### Control of volume per atom in NbB2 (P6/mmm) by strain along [0001] under uniaxial stress

Problem: determine the strain along [0001] under uniaxial stress that gives NbB2 (P6/mmm) a volume per atom of 9.211 Å³ ± 0.004 Å³. Method: r2SCAN, as run in the unnamed code. The admissible settings are -1, -0.5, 0, +0.5 and +1 %, and no values between them are computed.

Starting at +1 %, the calculation gives 9.275 Å³. So far the value is too high. It is known that stretching a crystal usually gives it more volume. The search therefore moves to 0 %, with the result 9.232 Å³. The last two results, joined by a straight line, meet the target at about -0.49 %. At -0.5 %, the available setting closest to this, the result is 9.210 Å³. This is within the tolerance, so the search ends.